## Locating a target energy above the undeformed crystal for KTaO3 (cubic perovskite) by scanning the isotropic strain

For KTaO3 (cubic perovskite), the isotropic strain giving an energy above the undeformed crystal of 40 meV/atom within 3 meV/atom is sought through PBEsol calculations in the unnamed plane-wave code. Runs are available at +0.6, +1.2, +1.8, +2.4 and +3 % and at no intermediate values.

We start at +1.8 % and obtain 22 meV/atom.

At this stage the result is too low. It is known that the energy rises as the crystal is deformed further. The search therefore moves to +3 %, which yields 59 meV/atom.

The results at +1.8 % and +3 % bracket the target. At +2.4 %, between them, the value is 38 meV/atom.

This lies within the tolerance of the target, so the search ends after three runs.